Finding a target formation energy among crystals of space group I4_1/a

Task: which of 10 crystals of space group I4_1/a has a formation energy of -2.4738 eV/atom, within 0.0800 eV/atom? We calculate the formation energy with SevenNet-l3i5 in SevenNet 0.13.0, one candidate at a time. The table below shows the volume per atom for each candidate. These values come from earlier calculations.

```
candidate  volume per atom (Å³)
HfGeS4                   19.735
HfSnS4                   21.427
ZrTiO4                   11.088
HfGeSe4                  23.614
HfGeO4                   10.569
ZrGeO4                   10.846
GeSnO4                   10.824
CaSeO4                   13.021
BiAsS4                   23.310
AuReO4                   15.240
```

This rule holds for crystals of space group I4_1/a in earlier results: if the volume per atom is larger, the formation energy is mostly higher too. It guides the search.

1. First we calculate CaSeO4. Its formation energy is -1.6263 eV/atom.
2. The result is too high, so we go to a smaller volume per atom. The next candidate is HfGeO4 (volume per atom 10.569 Å³). We get -2.5963 eV/atom.
3. A straight line through the last two results puts the target at a volume per atom of about 10.879 Å³. Of the crystals left, ZrGeO4 comes nearest, with 10.846 Å³. It gives -2.5000 eV/atom.

The search ends here, after three runs. This is the crystal we looked for.